Here, PBEsol calculations in VASP 6.6.1 locate the strain along [100] under uniaxial stress that gives SnSiO4 (P2) a minimum direct gap of 2.066 eV to within 0.007 eV. Runs are possible at -1.5, 0, +1.5 and +3 % only.

The initial setting is 0 %, and the result is 2.178 eV. That exceeds the target. To learn which way to go, a second run at -1.5 % follows and returns 2.217 eV. The last two runs, joined by a straight line, point to about +4.3 %. The search takes +3 %, the nearest available, and obtains 2.070 eV. The value falls within the tolerance of the target, which ends the search.